This section follows a search through 12 crystals of space group P4mm that contain oxygen for a band gap of 1.9 eV, with a tolerance of 0.1 eV, where each candidate was calculated in turn with r2SCAN in Quantum ESPRESSO. The calculations start from structures that had already been relaxed with PBE. Known values of the mean atomic mass for all candidates are collected in the following table.

```
candidate   mean atomic mass (u)
Ba2SrTi3O9                  43.3
Ba2HfTiO6                   59.7
Ba2ZrTiO6                   51.0
BaSrTi2O6                   41.7
Na2TaNbO6                   41.6
WMoO6                       47.0
BaTiO3                      46.6
MgHfO3                      50.2
Sr2ZrTiO6                   41.0
KNbO3                       36.0
SrHfO3                      62.8
SrTiO3                      36.7
```

Earlier results for crystals of space group P4mm that contain oxygen show that those with a higher mean atomic mass mostly have a larger band gap, and this guided the choice of candidates.

1. The search begins with BaSrTi2O6, which gives a band gap of 2.3 eV.
2. Since the result lies above the target, the next candidate has a lower mean atomic mass. It is SrTiO3, at 36.7 u, and it gives 2.4 eV.
3. Against the expected trend, the result for SrTiO3 lies further from the target, a sign that more than the mean atomic mass matters. The search proceeds. Being too high, the result leads to KNbO3, a candidate with a lower mean atomic mass of 36.0 u. Its calculation gives 2.0 eV.

That matches 1.9 eV within the tolerance, so this crystal is the one being looked for.